The question is at which biaxial strain in the (100) plane the density of PdPt3Si3Ge (Pm) equals 11.341 g/cm³, to within 0.030 g/cm³. It is answered by PBEsol calculations carried out in CP2K. Runs are available only at the following settings: 0, +1.5, +3 and +4.5 %.

Run 1, at 0 %: 11.508 g/cm³.

As stretching a crystal usually lowers its density, a value that is too high indicates on which side to continue. The next run uses +3 % and yields 11.141 g/cm³.

From a linear estimate the target lies at about +1.4 %. At +1.5 %, the nearest available setting, the value is 11.330 g/cm³.

The search is terminated: the tolerance is satisfied after three runs.